Search for a wanted band gap among crystals of space group R3m that contain sulfur

Which of 15 crystals of space group R3m that contain sulfur has a band gap of 0.291 eV, within 0.070 eV? To answer this, the band gap is calculated with PBEsol in VASP for one candidate after another. The table below lists the mean atomic mass of each candidate, which is already known.

| candidate | mean atomic mass (u) |
|---|---|
| Hf4SeS7 | 84.8 |
| Pb5TeSeS3 | 133.9 |
| GeSnTeS | 87.8 |
| Sb3AsS3 | 76.6 |
| MgHg3Se2S2 | 106.0 |
| Cs2ZnSeSO6 | 48.9 |
| Hg5SeS4 | 121.0 |
| Cd7Se2S5 | 78.9 |
| TaRe3Te4S4 | 114.9 |
| Mg3Zn4HgS8 | 49.5 |
| Cd2TeS | 96.1 |
| Cd3Hg4Se3S4 | 107.5 |
| NaVS2 | 34.5 |
| YAgTeS | 89.1 |
| Cd3Hg2Se3S2 | 103.9 |

For crystals of space group R3m that contain sulfur, earlier results indicate that the band gap is mostly smaller where the mean atomic mass is higher. The choice of candidates follows this trend. The first candidate is TaRe3Te4S4, and its band gap comes out at 0.000 eV. Since the value is too low, the next choice is Cd3Hg4Se3S4, with a lower mean atomic mass of 107.5 u. The result is 0.000 eV. That is too low. A candidate with a lower mean atomic mass is needed, so Cd2TeS (96.1 u) comes next and gives 0.000 eV. The result is below the target. We therefore move to a crystal with a lower mean atomic mass, namely GeSnTeS (87.8 u), which gives 0.180 eV. From the last two results, a straight line reaches the target at a mean atomic mass of roughly 82.7 u. The remaining candidate closest to this is Hf4SeS7, at 84.8 u, and it gives 0.317 eV. With this result, the search for a crystal near 0.291 eV is complete.